This section searches 13 crystals that contain sulfur for a Debye temperature of 227.62 K, with a tolerance of 10.00 K. We compute the Debye temperature of one candidate after another with PBEsol in GPAW 26.7.0.

The following table lists the mean atomic mass of each candidate, which is known beforehand.

| candidate | structure | mean atomic mass (u) |
|---|---|---|
| Li2S | Pnma | 15.3 |
| SnSO | P2_13 | 55.6 |
| TiSnS4 | I-4 | 49.1 |
| K5Na3S4 | P-43m | 32.7 |
| Zn2HgTe2S | P3m1 | 103.1 |
| CaMgS2 | P4/mmm | 32.1 |
| ZnHgS2 | P-4m2 | 82.5 |
| SnPbSeS | Pmm2 | 109.2 |
| Ca4Se3S | Pm-3m | 53.7 |
| Ga4Si2SeS | I-4 | 55.8 |
| TiAg4S4 | I-42m | 67.5 |
| Hg6TeS5 | P31m | 124.3 |
| Ga5CuS8 | P-42m | 47.8 |

The choice of the next candidate follows a trend seen in earlier results for crystals that contain sulfur: a higher mean atomic mass mostly comes with a lower Debye temperature.

The first candidate is Ga5CuS8, and its Debye temperature comes out as 332.71 K.

Too high a value calls for a higher mean atomic mass. With 82.5 u, ZnHgS2 fits, and its calculation yields 229.59 K.

The crystal therefore satisfies the condition, and the search stops here.